Which of 11 crystals that contain tin has a volume per atom of 22.051 Å³, within 0.700 Å³? The volume per atom is calculated with LAK in VASP, one candidate at a time. The table gives the known mean atomic mass of every candidate.

```
candidate                  mean atomic mass (u)
SnSe (rock salt)                           98.8
SiSn3 (P3m1)                               96.1
SnSiO4 (P-3m1)                             35.1
CaSnO3 (cubic perovskite)                  41.4
HfSi2SnO8 (Immm)                           40.1
Pt7Sn (Fm-3m)                             185.5
MgSnN2 (P3m1)                              42.8
Fe2PtSn (F-43m)                           106.4
CsSnF3 (R3c)                               61.7
GeSnO3 (Amm2)                              47.9
Si2GeSn (P-4m2)                            61.9
```

The mean atomic mass serves as a guide here, since earlier results for crystals that contain tin show that a higher mean atomic mass mostly comes with a larger volume per atom.

First run: SnSe, giving 29.363 Å³. Since that is too high, GeSnO3, with a lower mean atomic mass of 47.9 u, is next. Result: 13.558 Å³. From the last two results, a linear estimate puts the target near a mean atomic mass of 75.3 u. The next candidate is therefore Si2GeSn, with 61.9 u. It gives 25.110 Å³. Linear estimate: mean atomic mass ≈ 58.2 u. Closest remaining candidate: CsSnF3, at 61.7 u. Result: 22.598 Å³. It meets the target 22.051 Å³, and the search ends with this crystal.